Calculations with rSCAN in GPAW 26.7.0 are used to find, among 12 crystals of the WC type, one whose density equals 7.17 g/cm³ within 0.30 g/cm³. One candidate is calculated at a time. For every candidate, the mean atomic mass is available in advance, as shown here.

```
candidate,mean atomic mass (u)
NbAs,83.91
AlN,20.49
NbN,53.46
GaP,50.35
TaAl,103.97
SiC,20.05
SnSb,120.23
MoP,63.46
NbAl,59.94
WN,98.92
AlRu,64.03
CuRu,82.31
```

The search draws on a tendency seen in earlier results for crystals of the WC type, where those with a higher mean atomic mass mostly also have a higher density.

The first candidate is NbAl, with a density of 5.79 g/cm³.

Since the result is below target, AlRu is chosen for its higher mean atomic mass of 64.03 u. It gives 7.67 g/cm³.

As the result exceeds the target, the next candidate should have a lower mean atomic mass. MoP, with 63.46 u, yields 7.31 g/cm³.

This crystal is the one that was sought, and the search ends here.